The question was which of these 10 crystals of space group P2_1/c has a volume per atom of 11.76 Å³, give or take 0.50 Å³. I ran the candidates one by one with MACE-MPA-0 in MACE. These are the known mean atomic masses of the candidates:

| candidate | mean atomic mass (u) |
|---|---|
| TiO2 | 26.6 |
| MnIrS4 | 62.6 |
| Ca2GeO4 | 31.0 |
| Ag2Te | 114.4 |
| CoCuTe4 | 105.5 |
| FeAsS | 54.3 |
| ZrO2 | 41.1 |
| HfO2 | 70.2 |
| Ge2O3 | 38.7 |
| SiPb2Se4 | 108.3 |

The choice follows a trend seen for crystals of space group P2_1/c: where the mean atomic mass is higher, the volume per atom is mostly larger too.

The first candidate was CoCuTe4. Its volume per atom came out at 22.53 Å³.

The value was too high, so the next candidate needed a lower mean atomic mass. FeAsS has 54.3 u. Its result was 14.40 Å³.

Drawing a straight line through the last two points gives a mean atomic mass of roughly 37.7 u. Ge2O3, at 38.7 u, is the nearest one left. It gave 11.61 Å³.

This one fits, so I stopped here.